Goal: the strain along [111] under uniaxial stress at which the transverse strain of Ni (fcc) reaches 0.183 %, within 0.040 %. Calculations with PBEsol in VASP answer this. At present, runs can be done only at -1.5, -0.75, +0.75 and +1.5 %.

Starting at +1.5 % gives −0.338 %.

So far the result is too low, and a crystal that is stretched in one direction usually shrinks across it. The search therefore moves to +0.75 %, giving −0.174 %.

A straight line through the last two results meets the target at about −0.88 %, so we run at the nearest available setting, −0.75 %, and get 0.186 %.

The result meets the target of 0.183 % within tolerance, and the search is complete.